**Finding a chosen shear modulus among crystals of four elements**

Using VASP with PBEsol, the shear modulus is calculated for one of 11 crystals of four elements after another, until one comes within 3 GPa of 39 GPa. Here are the candidates together with their mean nearest-neighbour distance, as found in earlier calculations.

| candidate | structure | mean nearest-neighbour distance (Å) |
|---|---|---|
| Na3CaLuSe4 | P-43m | 2.76 |
| K4Li4TeS3 | I4mm | 2.77 |
| Mg4CdSe3S2 | I-4m2 | 2.51 |
| MgZn2AsP | P3m1 | 2.51 |
| NbNiRuSi2 | I-4m2 | 2.40 |
| Mg2SiGeAs4 | I-4 | 2.43 |
| GaIn2Bi2P | I-4m2 | 2.67 |
| Na2SnAs2S6 | P-3 | 2.43 |
| Al4GaSb3P2 | R3m | 2.50 |
| YSc2Al3N6 | C2/m | 2.05 |
| Al5SbAs2P2 | Imm2 | 2.45 |

In earlier results for crystals of four elements, the ones with a larger mean nearest-neighbour distance mostly had a lower shear modulus. This serves as a guide for the search. The search starts with GaIn2Bi2P, which gives 19 GPa. Since the result is below the target, a crystal with a smaller mean nearest-neighbour distance comes next. Mg4CdSe3S2, at 2.51 Å, gives 16 GPa. The result for Mg4CdSe3S2 moved away from the target, against the rule of thumb, so the mean nearest-neighbour distance is not all that counts. The search goes on. To bring the value up, a crystal with a smaller mean nearest-neighbour distance is needed. NbNiRuSi2, with a mean nearest-neighbour distance of 2.40 Å, gives 87 GPa. The last two results, joined by a straight line, suggest a mean nearest-neighbour distance of about 2.47 Å. Next is therefore Al5SbAs2P2, at 2.45 Å, the nearest remaining candidate, giving 39 GPa. That matches 39 GPa within the tolerance, so this crystal is the one sought, found after four runs.